Problem: find the biaxial strain in the (001) plane for which the minimum direct gap of AlB3As4 (P-43m) is 0.6 eV, within 0.1 eV. Method: calculations with rSCAN, carried out in VASP 6.6.1. Before these calculations, the structures had been relaxed with PBEsol. Only the settings -4.5, -3, -1.5 and 0 % are available for the runs, so the answer has to be one of these.

The first run, at 0 %, gives 1.0 eV. Next comes −1.5 %, which gives 0.9 eV. It is chosen because the first run, made at the extreme setting, gave a value that was too high, so only settings on the opposite side are left to try. The direction was right, the step too short. A run at −3 %, further in the same direction, gives 0.8 eV. Since the last step helped but fell short, the next run goes further, to −4.5 %, and gives 0.6 eV. That result is close enough to 0.6 eV, and the search stops after four runs.